**Among crystals of space group R-3m: finding a crystal with a given Fermi velocity**

The question was which of 9 crystals of space group R-3m had a Fermi velocity of 5.810 ×10⁵ m/s, within 0.200 ×10⁵ m/s. We calculated the Fermi velocity one candidate at a time, with vdW-DF-C09 in SIESTA 5.4.2. The crystal structures had been relaxed with PBEsol before these calculations. For each candidate, the mean atomic mass was known in advance. The table gives it.

```
candidate  mean atomic mass (u)
TaWC2                     97.20
MnW3                     151.61
NiCu                      61.12
NbWC2                     75.19
LiCdO2                    37.84
VWC2                      64.70
FeW3                     151.84
W3Mo                     161.87
FePd                      81.13
```

For crystals of space group R-3m, earlier data linked mean atomic mass and Fermi velocity. A higher mean atomic mass mostly came with a higher Fermi velocity. That guided which candidate we tried.

We started with NbWC2. It gave 7.039 ×10⁵ m/s.

That was too high. So a crystal with a lower mean atomic mass came next: LiCdO2, with 37.84 u. It gave 1.957 ×10⁵ m/s.

A straight line through the last two results put the target at a mean atomic mass of about 66.16 u. Of the crystals left, VWC2 came nearest, with 64.70 u. It gave 5.738 ×10⁵ m/s.

The crystal matched the target. We stopped here.